For BN (wurtzite), we looked for the biaxial strain in the (10-10) plane at which the maximum zone-centre phonon frequency without LO shift was 1158.8 cm⁻¹, give or take 2.0 cm⁻¹. We ran PET-OMAD-S in UPET at one setting after another. We could only run calculations at -3, -2, -1 and 0 %, so we limited the search to these settings.

We began with a run at 0 %, which gave 1131.0 cm⁻¹.

We had started at one end of the range, and the result there was already too low. Because no setting lay further out on that side, the search could only continue in the other direction. The next run used -2 % and returned 1154.3 cm⁻¹.

The value moved toward the target but did not reach it. We went further to -3 %, which gave 1164.5 cm⁻¹.

The search ended without a setting that worked. The target of 1158.8 cm⁻¹ lay between the results for -3 % and -2 %, which were neighbours among the available settings, but neither result was within the tolerance. The closer one was -2 %, with 1154.3 cm⁻¹. A straight line between the two results reached the target at about -2.4 %.

The runs described so far are gathered in the following table, in the order in which they were done.

```
strain (%)	max. phonon at Γ, no LO shift (cm⁻¹)
0	1131.0
-2	1154.3
-3	1164.5
```